The task is to find which of 10 crystals of 5 elements has a formation energy of -2.6937 eV/atom, within 0.0900 eV/atom. The formation energy is calculated for one candidate at a time with PBEsol in VASP. The volume per atom of each candidate is known from earlier calculations and is listed below.

```
candidate       structure  volume per atom (Å³)
ZrHfW2N4O4             Cm                13.758
BaCaTiNbO6           Pmmm                12.577
Zr3Hf3SiC2N3           Cm                13.067
Ti2Al5CoCuIr           Pm                13.829
Ba4AlGa3Si4H4        P3m1                19.992
ZrTiSnPbO6           Imm2                13.361
Mg2Zn3CdTe2Se4         Cm                26.409
ZrHfGeSnO8             Pm                11.684
ZrCdAu6Se4S2           P1                23.456
Hf4Si4P2ICl          I4mm                17.641
```

Previous results for crystals of 5 elements point to a common tendency, namely that a larger volume per atom mostly accompanies a higher formation energy. This informs the choice.

1. Starting with Ba4AlGa3Si4H4, the result was -0.4896 eV/atom.
2. As the value is too high, the search moved to a smaller volume per atom, choosing ZrHfGeSnO8 (11.684 Å³). The calculation gave -2.6343 eV/atom.

The result matches the target of -2.6937 eV/atom, so this is the crystal that was looked for. The search took two runs.